Calculations with CHGNet 0.3.0 in the chgnet package are used to identify which of 10 crystals that contain rhenium has a volume per atom of 11.970 Å³, to within 0.100 Å³. They are done one candidate at a time.

The table below lists the candidates together with their mean atomic mass, which is already known.

```json
[
  {"candidate": "ScTaV2Re2", "structure": "Imm2", "mean atomic mass (u)": 116.7},
  {"candidate": "ReWO6", "structure": "Fm-3m", "mean atomic mass (u)": 58.3},
  {"candidate": "VAlRe2", "structure": "F-43m", "mean atomic mass (u)": 112.6},
  {"candidate": "Y3ReB7", "structure": "Cmcm", "mean atomic mass (u)": 48.1},
  {"candidate": "CrReO6", "structure": "P4/mmm", "mean atomic mass (u)": 41.8},
  {"candidate": "Re2MoO9", "structure": "P4/mmm", "mean atomic mass (u)": 51.0},
  {"candidate": "NbReSi", "structure": "P-62m", "mean atomic mass (u)": 102.4},
  {"candidate": "Re2WMoO12", "structure": "P4mm", "mean atomic mass (u)": 52.8},
  {"candidate": "Sr2CrReO6", "structure": "Fm-3m", "mean atomic mass (u)": 50.9},
  {"candidate": "ReMoN2O2", "structure": "Pc", "mean atomic mass (u)": 57.0}
]
```

Among crystals that contain rhenium, a higher mean atomic mass has mostly been found together with a larger volume per atom in earlier results. The search makes use of this.

The calculation for Re2MoO9, the first candidate, yields 13.841 Å³. This is too high, so a crystal with a lower mean atomic mass is chosen next: Y3ReB7, with a mean atomic mass of 48.1 u. It gives 11.900 Å³. The result falls within the tolerance, and the search among the crystals stops here after two runs.